This section determines which strain along [0001] under uniaxial stress brings the minimum direct gap of Si (P6_3/mmc) to 1.583 eV within 0.010 eV, using rSCAN in GPAW. Calculations are available only at 0, +0.8, +1.6 and +2.4 %.

At +0.8 %, the starting point, the value is 1.433 eV. A value below the target after one run leaves the direction open, so the next run is placed at +2.4 %. The result is 1.579 eV. This lies within the tolerance, and the search ends after two runs.